Tuning the transverse strain of K6ZnS4 (P6_3mc) by strain along [11-20] under uniaxial stress

To find the strain along [11-20] under uniaxial stress at which the transverse strain of K6ZnS4 (P6_3mc) comes to -0.45 % within 0.05 %, we ran PBEsol calculations in VASP. Only the settings -1.5, -0.75, +0.75 and +1.5 % were available for the runs.

We started at -0.75 %, which gave 0.23 %. Because a crystal that is stretched in one direction usually shrinks across it and the last result was too high, the next setting followed directly: +1.5 %. Its run gave -0.45 %. It lay within the tolerance, and the search stopped there.